We searched for the pressure that gave GeBi2Te2S2 (Imm2) a volume per atom of 25.682 Å³, within 0.200 Å³. The calculations used PBEsol in the unnamed plane-wave code. The answer had to come from runs at 0, 2, 4 and 6 GPa. Those were the only settings allowed.

The search began at 0 GPa, which gave 28.967 Å³. Pressure lowers the volume per atom. The value so far was too high, so this fixed the side to search. We ran 4 GPa and obtained 26.636 Å³. From the last two runs, a straight line gave about 5.6 GPa. We took 6 GPa, the closest available. It gave 25.821 Å³. This lay within the tolerance of the target, so we stopped.